Calculations with PBE in VASP locate the biaxial strain in the (110) plane at which the density of RbBr (rock salt) comes to 3.24 g/cm³, accepting a deviation of 0.01 g/cm³. We compute this quantity only at -1.5, 0, +1.5 and +3 %.

We start at 0 % and obtain 3.18 g/cm³. Because stretching a crystal usually lowers its density and the present value is too low, we choose −1.5 % as the next setting. It gives 3.24 g/cm³. This result lies within the tolerance, and the search ends.